I looked for the biaxial strain in the (001) plane that brings the mean nearest-neighbour distance of AlGa2N3 (Cc) to 1.9242 Å, within 0.0020 Å, using PBE in VASP and trying one setting after another. Runs are possible only at -3, -2, -1 and 0 %, so that is the set of settings to choose from.

The first run, at −3 %, gave 1.8873 Å. Since the value was too low and stretching a crystal usually moves its atoms apart, the sensible next step was −2 %. It gave 1.8989 Å. The last two runs, joined by a straight line, point to about +0.2 %. I ran the nearest setting available, 0 %, which came out at 1.9237 Å. Since this lies within the tolerance, the search was complete after three runs.